**Tuning the volume per atom of Ge5SnTe4Se2 (Cm) by strain along [001] under uniaxial stress**

Runs with PET-OMat-S in UPET search for the strain along [001] under uniaxial stress that brings the volume per atom of Ge5SnTe4Se2 (Cm) to 27.31 Å³, within 0.05 Å³. Runs are possible only at -2, -1, 0, +1 and +2 %.

The first run, at 0 %, gives 27.76 Å³. Because stretching a crystal usually gives it more volume, a value that is too high calls for a move toward -2 %. There the result is 27.30 Å³. Close enough to 27.31 Å³. The search stops after two runs. For exactly 27.31 Å³, interpolation between runs gives about -1.96 %.